Locating a target volume per atom among crystals of space group P-6m2 that contain molybdenum

To find a crystal among 13 crystals of space group P-6m2 that contain molybdenum whose volume per atom is 14.364 Å³, within 0.200 Å³, we run r2SCAN calculations in the unnamed plane-wave code for one candidate at a time.

Below we list the mean atomic mass of all candidates, which is already known.

| candidate | mean atomic mass (u) |
|---|---|
| TiCu2Mo | 67.7 |
| Ir9Mo | 182.6 |
| Hf3MoN4 | 85.9 |
| V3MoN4 | 38.1 |
| NbMo3N4 | 54.6 |
| TaCo6Mo | 78.8 |
| NbCo6Mo | 67.8 |
| IrMo3 | 120.0 |
| HfNbMoC | 94.8 |
| RuMoGe | 89.9 |
| TaWMoP3 | 92.3 |
| TiMo2CN2 | 46.6 |
| W2MoC3 | 83.3 |

The choice is guided by a trend seen in earlier results for crystals of space group P-6m2 that contain molybdenum: a higher mean atomic mass mostly comes with a larger volume per atom.

For IrMo3, the first candidate, the result is 15.352 Å³. The value lies above the target, so the next candidate should have a lower mean atomic mass. We choose HfNbMoC (94.8 u) and obtain 15.496 Å³. Here the rule of thumb fails: HfNbMoC lies further from the target, which shows that the mean atomic mass is not the only factor. Being above the target, this points to a lower mean atomic mass, so we try W2MoC3 at 83.3 u. It yields 10.390 Å³. The last two results, taken along a straight line, point to a mean atomic mass of about 92.3 u. Among those left, TaWMoP3 with 92.3 u is nearest, and it gives 14.861 Å³. From a linear estimate based on the last two candidates, a mean atomic mass of about 91.3 u should meet the target. The nearest remaining crystal is RuMoGe, with 89.9 u, and its result is 14.487 Å³. This is the crystal we wanted, and the search ended after five runs.